Among 14 crystals of two elements, we look for one with a density of 2.44 g/cm³, within 0.50 g/cm³. The density is calculated with vdW-DF-cx using SIESTA, for one candidate after another. The mean atomic mass is already known for every candidate and is listed in the table below.

```
candidate	structure	mean atomic mass (u)
ZrSi2	Cmcm	49.1
TiCu	P4/nmm	55.7
WN	NiAs type	98.9
NiSi	P4/mmm	43.4
NaC12	P6/mmm	12.9
LaIn3	Cu3Au type	120.8
ZrTa6	R-3	168.1
WS2	R3m	82.7
YPb3	Cu3Au type	177.6
SiGe	zinc blende	50.4
Ni2Ru3	P4/mmm	84.1
Si3Ge	P-4m2	39.2
VGa	P4/mmm	60.3
TiO2	P2_1/c	26.6
```

For crystals of two elements, a higher mean atomic mass has mostly gone together with a higher density in earlier results. We use this to decide which candidate to try.

The first candidate is TiO2, with a density of 4.60 g/cm³.

This is too high, so a crystal with a lower mean atomic mass comes next: NaC12, with 12.9 u. It gives 2.24 g/cm³.

Since the result lies within the tolerance of the target, this is the crystal we were searching for.